# Screening crystals of space group P6/mmm that contain selenium for a target density

We sought, among 9 crystals of space group P6/mmm that contain selenium, a crystal with a density of 3.9 g/cm³ to within 0.2 g/cm³. Candidates were calculated one after another with PBE using the unnamed plane-wave code.

The known values of the mean atomic mass for the candidates are given in the following table.

```json
[
  {"candidate": "MgCd3Se4", "mean atomic mass (u)": 85},
  {"candidate": "BiSb2Se", "mean atomic mass (u)": 133},
  {"candidate": "GaSe5", "mean atomic mass (u)": 77},
  {"candidate": "Sb5Se", "mean atomic mass (u)": 115},
  {"candidate": "Ru2Se", "mean atomic mass (u)": 94},
  {"candidate": "Be4B2Se", "mean atomic mass (u)": 20},
  {"candidate": "Hf2SeS3", "mean atomic mass (u)": 89},
  {"candidate": "SnSe4", "mean atomic mass (u)": 87},
  {"candidate": "GaAsSe2", "mean atomic mass (u)": 76}
]
```

Among crystals of space group P6/mmm that contain selenium, a higher mean atomic mass has mostly been found together with a higher density in earlier results, and the selection of candidates was guided accordingly.

For MgCd3Se4, the first candidate, the calculation yields 6.0 g/cm³. Since the result is too high, GaAsSe2, whose mean atomic mass is lower at 76 u, was calculated next, giving 6.0 g/cm³. As the result exceeds the target, we turned to a crystal with a lower mean atomic mass, namely Be4B2Se (20 u), which yields 2.1 g/cm³. The search concluded without a match. On the basis of the results obtained and the rule that guided the selection, the desired crystal should have a mean atomic mass between 20 u and 76 u, but none of the untried candidates falls within this interval. The closest result was that of Be4B2Se, at 2.1 g/cm³.